# Finding a crystal with a set density among crystals that contain tantalum

The question was which of 14 crystals that contain tantalum has a density of 8.126 g/cm³, within 0.300 g/cm³. We calculated the density for one candidate at a time with mBEEF in VASP. The candidates and their already known mean atomic masses were as follows.

\begin{tabular}{lrr}
\hline
candidate & structure & mean atomic mass (u) \\
\hline
TaMoN & P4/nmm & 97 \\
MgTaVO6 & Cm & 39 \\
TaC & zinc blende & 96 \\
TaAl2W5 & P-4m2 & 144 \\
Ta4NiPt & I422 & 163 \\
Ta3NbMo4 & P4/mmm & 127 \\
TaSn & zinc blende & 150 \\
TiTaW2 & Heusler & 149 \\
BaCaTa2O6 & P4/mmm & 64 \\
TaNbW2 & Heusler & 160 \\
Ta2Al3Cu & R-3m & 84 \\
Ta2Al3Ni & R-3m & 84 \\
TaGe & zinc blende & 127 \\
Ta2Al3Co & R-3m & 84 \\
\hline
\end{tabular}

For crystals that contain tantalum, earlier results indicated that the density is mostly higher where the mean atomic mass is higher. The choice was guided by this. First calculated was TaC, with a density of 11.666 g/cm³. Since the result was too high, we chose BaCaTa2O6, with a lower mean atomic mass (64 u). Its result was 8.008 g/cm³. This was the crystal we were looking for, so the search ended after two runs.